**Looking among crystals that contain magnesium for one with a given band gap**

To find a crystal among 12 crystals that contain magnesium with a band gap of 1.83 eV (within 0.20 eV), I calculated candidates one at a time using PBEsol in FLEUR. All calculations start from structures already relaxed with PBE.

For all candidates, the mean atomic mass is known beforehand:

```
candidate     structure  mean atomic mass (u)
MgZn2HgO4          P3m1                  52.5
MgCu2Sn        P6_3/mmc                  67.5
Ca3MgF8           Pm-3m                  24.7
CaMgSi     half-Heusler                  30.8
Mg2SiSnN4           I-4                  31.4
MgF2           fluorite                  20.8
Mg3CdF8           Pm-3m                  28.1
YbMg2BiSb          P3m1                 110.5
CaMg2Bi2          P-3m1                 101.3
LaMgHg2         Heusler                 141.1
MgCd2S3           I-4m2                  57.6
MgAlAg2         Heusler                  66.8
```

To pick the next candidate, it helps that earlier results for crystals that contain magnesium show the band gap mostly falling as the mean atomic mass rises: a higher mean atomic mass tends to mean a smaller band gap.

1. A first run on LaMgHg2 yields 0.00 eV.
2. The value falls short, so the choice falls on CaMg2Bi2, which has a lower mean atomic mass of 101.3 u. It gives 0.38 eV.
3. Since the result is below the target, I picked MgCu2Sn, with a lower mean atomic mass of 67.5 u, and got 0.00 eV.
4. Here MgCu2Sn breaks the rule of thumb, moving away from the target, so more than mean atomic mass matters. To bring the value up, Mg2SiSnN4 is next, as its mean atomic mass is lower (31.4 u). The result is 1.96 eV.

It falls within the tolerance, so the crystal has been found.